**Searching among sheets that contain iodine for a chosen effective hole mass**

This study searches among 11 sheets that contain iodine for one with an effective hole mass of 0.614 mₑ, to within 0.030 mₑ, calculating candidates one by one with r2SCAN+D3(BJ) in VASP 6.6.1. The table below gives the band gap of each candidate, taken from earlier calculations.

\begin{tabular}{lrr}
\hline
candidate & form & band gap (eV) \\
\hline
BiTeI & single layer & 1.87 \\
CdI2 & single layer & 2.90 \\
PbI2 & single layer & 2.97 \\
SbI3 & single layer & 2.45 \\
BiI3 & 2 layers & 2.83 \\
MgI2 & 2 layers & 4.23 \\
CuI & 5 layers & 2.16 \\
Hg3AsSe3SI & 3 layers & 0.98 \\
MgZnI4 & 2 layers & 2.47 \\
HgI2 & 3 layers & 1.73 \\
ZrIN & single layer & 1.77 \\
\hline
\end{tabular}

Among sheets that contain iodine, a larger band gap has mostly gone together with a larger effective hole mass in earlier results, and the search uses this as a guide.

1. We begin with Hg3AsSe3SI, for which the calculation gives 0.521 mₑ.
2. The value is below the target. The next candidate therefore has a larger band gap: HgI2, at 1.73 eV, gives 0.601 mₑ.

This is the crystal the search was looking for, so no further candidates need to be checked.